Here we want to know what pressure brings the density of ZnHgS2 (R3m) to 5.91 g/cm³, within a tolerance of 0.03 g/cm³. Each step is a calculation with PBE using SIESTA 5.4.2. You cannot pick any value you like here. Runs are possible at 0, 2, 4 and 6 GPa, and at no other settings.

To begin, a run at 0 GPa yields 5.73 g/cm³. So far the value is too low. Since pressure raises the density, the next setting should lie on the side this points to, so we try 2 GPa. It gives 5.92 g/cm³. This result is close enough to the target of 5.91 g/cm³, and the search stops here after two runs. By interpolating between the runs, we estimate that exactly 5.91 g/cm³ is reached at about 1.89 GPa.